Candidates: 11 crystals that contain hafnium. Wanted: a formation energy of -3.6558 eV/atom, tolerance 0.1000 eV/atom. The formation energy is computed candidate by candidate with HSE06 in the unnamed code.

Table of mean nearest-neighbour distances, one per candidate, from earlier calculations:

| candidate | structure | mean nearest-neighbour distance (Å) |
|---|---|---|
| Ba2HfSe2S2 | I4/mmm | 2.756 |
| HfZnN2 | P3m1 | 2.034 |
| HfTaAl4 | F-43m | 2.733 |
| HfTaSi | P4/nmm | 2.720 |
| HfSnO4 | I4_1md | 2.065 |
| HfZn3Al2Ga | C2/m | 2.773 |
| HfVSn2O8 | Immm | 1.986 |
| HfO2 | Pca2_1 | 2.062 |
| Ba3HfTi2O9 | P-3m1 | 2.156 |
| HfTa3C4 | Pmmm | 2.230 |
| KBaHf2O6 | Fm-3m | 2.255 |

Among crystals that contain hafnium, a larger mean nearest-neighbour distance mostly goes with a higher formation energy. This is known from earlier results. The search uses it to pick candidates.

Ba2HfSe2S2 is calculated first. It gives -2.1128 eV/atom. The value is too high, so the search moves to a smaller mean nearest-neighbour distance. KBaHf2O6 has 2.255 Å, and its result is -2.9181 eV/atom. That is too high. Next comes a crystal with a smaller mean nearest-neighbour distance: HfO2, at 2.062 Å. It gives -3.6137 eV/atom. This is the crystal the search was for. The search ends.